The aim here is to find the biaxial strain in the (001) plane at which the minimum direct gap of Al3In5AsP7 (Cm) reaches 2.649 eV, within 0.007 eV. Calculations with PBE0@PBE in GPAW 26.7.0 provide the answer. The structures themselves were not optimized in this step but had already been relaxed with PBEsol. Runs are available at -3, -1.5, 0, +1.5 and +3 % and at no other settings.

The first run, at 0 %, gives 2.637 eV.

The result lies below the target. To find out which way to go, a second run is made at +3 %, and it gives 2.434 eV.

That moved away from the target, so the search turns around and tries -1.5 % on the other side, obtaining 2.671 eV.

The search closes without a match. The target of 2.649 eV lies between the results for -1.5 % and 0 %, two adjacent settings, but both miss by more than the tolerance allows. Of the pair, 0 % comes nearest with 2.637 eV. Interpolating linearly between them puts the target at about -0.5 %.

The following table brings all of the runs together, keeping the order in which they were done.

| strain (%) | minimum direct gap (eV) |
|---|---|
| 0 | 2.637 |
| 3 | 2.434 |
| -1.5 | 2.671 |